Which of 11 crystals that contain indium has an elastic constant C12 of 62 GPa, within 5 GPa? Candidates are calculated one after another with SevenNet-0+D3(BJ) in SevenNet 0.13.0. Values of volume per atom already calculated for the candidates are collected in the following table.

| candidate | volume per atom (Å³) |
|---|---|
| Ga5In2N7 (I-4m2) | 12.62 |
| LiInO2 (P4_12_12) | 13.54 |
| In4Se3S (P3m1) | 28.92 |
| GaInS2 (P6_3mc) | 23.96 |
| ScIn3O6 (R3) | 12.74 |
| In2SeS (P-3m1) | 27.98 |
| AlGaIn2O6 (R-3) | 10.71 |
| ScInO3 (R3m) | 13.01 |
| Y2ScInN4 (R3m) | 13.16 |
| InCdBiTe (R3m) | 36.70 |
| AlGa3In2N6 (P3m1) | 12.66 |

In choosing among the candidates, use is made of the observation that, for crystals that contain indium, a larger volume per atom mostly goes with a lower elastic constant C12. The search starts with InCdBiTe, for which 33 GPa is obtained. The result is too low. In2SeS, whose volume per atom is smaller at 27.98 Å³, follows and gives 35 GPa. This is too low, so a crystal with a smaller volume per atom is taken next: LiInO2, with 13.54 Å³. It gives 61 GPa. This crystal is therefore the one that was sought, and the search ends.